**A target defect formation energy among germanium vacancies in crystals that contain tin**

Using PBE in VASP, we calculate the defect formation energy of 10 germanium vacancies in crystals that contain tin one by one until a value of 3.39 eV, within 0.40 eV, turns up. For each candidate, the outward shift of the neighbours from earlier calculations is listed here.

| candidate | crystal structure | defect | mean outward shift of neighbours (Å) |
|---|---|---|---|
| HfGe2SnO8 | C222 | Ge vacancy, cell of 35 atoms | 0.2 |
| Ge3Sn3N8 | R3 | Ge vacancy, cell of 27 atoms | 0.3 |
| Si3Ge5Sn2 | I-4m2 | Ge vacancy (site 1 of 3), cell of 29 atoms | -0.2 |
| Si4Ge3Sn | P3m1 | Ge vacancy (next to 4 Ge), cell of 31 atoms | -0.2 |
| Si6Ge7Sn | R3m | Ge vacancy (site 7 of 7), cell of 41 atoms | -0.6 |
| Si3Ge3Sn | Imm2 | Ge vacancy (site 3 of 6), cell of 27 atoms | -0.2 |
| Ge4SnTe4S | R3m | Ge vacancy (site 1 of 4), cell of 29 atoms | 0.1 |
| Si4Ge2SnC3 | P3m1 | Ge vacancy (4-fold site), cell of 29 atoms | -0.4 |
| Si5Ge6Sn | Pm | Ge vacancy (site 1 of 6), cell of 23 atoms | -0.2 |
| GeSnO4 | Pmn2_1 | Ge vacancy, cell of 23 atoms | 0.1 |

Earlier results for germanium vacancies in crystals that contain tin show that those with a larger outward shift of the neighbours mostly have a higher defect formation energy. We use this to guide the choice.

1. First up is the Ge vacancy in HfGe2SnO8, which gives 10.29 eV.
2. That result is too high, so a crystal with a smaller outward shift of the neighbours comes next: the Ge vacancy in Si4Ge2SnC3, whose outward shift of the neighbours is -0.4 Å. It gives 0.15 eV.
3. Because the result is too low, the Ge vacancy in Si3Ge5Sn2 is calculated next. Its outward shift of the neighbours of -0.2 Å is larger, and it yields 3.18 eV.

The result is close enough to 3.39 eV, so we have found the crystal we were after.